**The band gap across crystals of space group Cm and how to locate a target value**

Which of these 11 crystals of space group Cm has a band gap of 3.1 eV, within 0.2 eV? We calculate the band gap with mBJ in VASP, one candidate at a time. The crystal structures were relaxed beforehand with a different method, PBEsol.

The mean atomic mass of all candidates is known beforehand and is given in the table.

| candidate | mean atomic mass (u) |
|---|---|
| AlGa3In2N6 | 46 |
| MnZnTe2 | 94 |
| AlSbP2 | 53 |
| Si3Ge5 | 56 |
| ZrHfO4 | 56 |
| Li4SiGeO6 | 19 |
| ZrTi3O8 | 30 |
| AlGaO3 | 29 |
| Zn3Hg3Te4Se2 | 122 |
| Zn5CdSe3S3 | 64 |
| TiSn3Se2S6 | 63 |

We can use what is known about crystals of space group Cm. In earlier results, those with a higher mean atomic mass mostly had a smaller band gap, and we choose the next candidate accordingly. We start with AlGaO3. Its band gap is 5.2 eV. The result is above the target, so the next candidate should have a higher mean atomic mass. We take Si3Ge5, whose mean atomic mass is 56 u, and get 1.1 eV. From the last two results, a straight line suggests a mean atomic mass of roughly 43 u. Among the candidates still open, AlGa3In2N6 is closest with 46 u. It gives 2.1 eV. Drawing a straight line through the two latest results, we expect the target at a mean atomic mass of about 36 u. We take ZrTi3O8, at 30 u, and obtain 3.2 eV. This crystal is the one we were looking for, since its result lies within the tolerance of the target.